This section looks for the biaxial strain in the (0001) plane that brings the minimum direct gap of GaInCu2O4 (P-3m1) to 1.346 eV within 0.009 eV. Each run is an r2SCAN calculation in VASP 6.6.1. We did not relax the structures with the same method. They had already been relaxed with PBE. Runs can only be done at the following settings: -2.4, -1.2, 0, +1.2 and +2.4 %.

We start at +2.4 % and get 1.160 eV. The first run, at the outermost setting, gave a value that is too low. With that, the search can only move in one direction. Next comes +1.2 %, with a result of 1.224 eV.

The linear estimate from the last two runs is about -1.1 %. At -1.2 %, the nearest available setting, we get 1.318 eV. From the last two runs, a linear estimate puts the target at roughly -1.9 %. We run at -2.4 %, as close as we can get, and obtain 1.346 eV. This value is close enough to the target, and we stop after four runs.